Finding the strain along [0001] under uniaxial stress that gives SrCuSb (P6_3/mmc) a chosen uniaxial stress

We want the strain along [0001] under uniaxial stress that brings the uniaxial stress of SrCuSb (P6_3/mmc) to 1.220 GPa, to within 0.100 GPa. Calculations with r2SCAN in VASP 6.6.1 are used to find it. In this workflow the setting can take the values -2, -1, +1 and +2 % and nothing in between.

The first run, at -2 %, gives -1.311 GPa. The next run uses +1 %. It was chosen because the value so far is too low and because more stretching needs more tensile stress. The result is 0.634 GPa. A straight line through the last two runs reaches the target at about +1.9 %. The nearest setting available is +2 %, which gives 1.242 GPa. Since this is close enough to 1.220 GPa, within the tolerance, no further runs are needed. The search took three runs in total.